**A crystal with a target minimum optical phonon frequency among crystals that contain antimony**

Among 9 crystals that contain antimony, a crystal with a minimum optical phonon frequency of 38 cm⁻¹ is sought, with a tolerance of 1 cm⁻¹. Each candidate is calculated in turn, using PBEsol in the unnamed plane-wave code. Earlier calculations provide the volume per atom of the candidates. The following table summarises them.

```
candidate           volume per atom (Å³)
SrPtSb (P-6m2)                      26.1
Sr2MgSb2 (Cmc2_1)                   33.0
Al4SbP3 (R3m)                       22.4
BaZnPdSb2 (P4/nmm)                  24.4
Ga3In2Sb5 (R3m)                     31.0
CaSbCN (R3m)                        22.6
GaB2SbP2 (P3m1)                     16.4
PbSb2O6 (P-31m)                     14.7
BaSrCa2Sb2O (I4mm)                  28.2
```

The choice of candidates rests on earlier results for crystals that contain antimony. In these, the minimum optical phonon frequency is mostly lower where the volume per atom is larger.

Beginning with SrPtSb, the calculated minimum optical phonon frequency is 75 cm⁻¹. Since the result is too high, Ga3In2Sb5 is chosen next for its larger volume per atom of 31.0 Å³. It yields 27 cm⁻¹. Line through the last two results: volume per atom ≈ 29.9 Å³. Nearest candidate left is BaSrCa2Sb2O at 28.2 Å³. It gives 64 cm⁻¹. The search closes here without a result. The rule that guided it, applied to the values obtained, calls for a volume per atom from 28.2 Å³ to 31.0 Å³. No untried candidate lies in that range. Of the crystals computed, Ga3In2Sb5 came closest, with 27 cm⁻¹.